# Finding the right pressure for the lattice parameter a of Cs2AgBiBr6 (Fm-3m)

At what pressure does the lattice parameter a of Cs2AgBiBr6 (Fm-3m) reach 11.113 Å, within 0.030 Å? Calculations with MS2 in VASP 6.6.1 answer the question. Runs were possible at a fixed set of values, namely 0, 1.5, 3 and 6 GPa.

The search begins at 0 GPa, which gives 11.313 Å.

The value stands too high at this point. Because pressure usually shortens the lattice parameters, the right move is clear. The search goes to 3 GPa. There it finds 10.966 Å.

A straight line through the last two runs reaches the target at about 1.7 GPa. The nearest available setting is 1.5 GPa, which gives 11.117 Å.

It lies within the tolerance of the target. No further run is needed.

The table that follows sums up the runs, from first to last.

| pressure (GPa) | a (Å) |
|---|---|
| 0 | 11.313 |
| 3 | 10.966 |
| 1.5 | 11.117 |